For Si3Ge4Sn2C (R3m), we searched for the pressure that brings the volume per atom to 20.9 Å³, allowing a deviation of 0.1 Å³, using GFN1-xTB as implemented in tblite. Runs are available at 0, 2, 4 and 6 GPa and at no other settings.

Beginning at 0 GPa, we find 22.2 Å³. The value so far is too high. Since pressure lowers the volume per atom, the next run moved to 2 GPa, which gave 21.4 Å³.

Following a straight line through the two most recent runs, we expect the target around 3.2 GPa. At 4 GPa, the nearest available setting, we obtain 20.9 Å³. This meets the target of 20.9 Å³ within the tolerance, which concludes the search.